I searched for the thickness of a film with (11-20) faces at which the work function of TaPbSe2 (P-6m2) comes to 4.169 eV, with a tolerance of 0.020 eV, running PBEsol in the unnamed plane-wave code. Runs are only possible at 3.4, 5.1, 6.8 and 8.5 Å, so I'll stick to those.

First I tried 3.4 Å. That gives 4.490 eV.

With the first run placed at one end of the range of settings and its result too high, all remaining candidates lie on a single side. Among them, 6.8 Å comes next, and it gives 4.280 eV.

The last step helped but wasn't enough, so I went further to 8.5 Å, which comes out at 4.163 eV.

That is within the tolerance, so I stopped there.